# Setting the density of TiRu (CsCl type) by means of pressure

The density of TiRu (CsCl type) depends on the pressure. The aim is a value of 8.585 g/cm³, within 0.008 g/cm³. The runs use PBE in VASP. Calculations are available only at 0, 1.5, 3 and 4.5 GPa.

The first run is at 0 GPa. It gives 8.470 g/cm³. A result that is too low calls for a change of setting. The change is chosen because pressure raises the density. 1.5 GPa is taken next. It yields 8.528 g/cm³. A linear estimate gives about 3.0 GPa. The run is made at 3 GPa, as close as the settings allow. The result is 8.585 g/cm³. The tolerance is met. The search took three runs in total.